We look for the shear strain between [11-20] and [1-100] that gives Li8SiO6 (P6_3cm) a mean nearest-neighbour distance of 1.8292 Å, within 0.0006 Å. Each run is a PBEsol calculation in VASP 6.6.1. Runs were possible at a fixed set of settings only. These were 0, +1.5, +3 and +4.5 %.

The first run is at +3 %. It gives 1.8333 Å.

The result is above the target. We need a second point to learn the direction. At 0 %, we get 1.8415 Å.

A linear estimate from the last two results points to about +4.5 %. We run the closest setting, +4.5 %, and get 1.8291 Å.

The target is reached, and the search ends after three runs.

All of these runs are collected in the table below. They appear in the order they were made.

```
strain (%)  mean nearest-neighbour distance (Å)
3                                        1.8333
0                                        1.8415
4.5                                      1.8291
```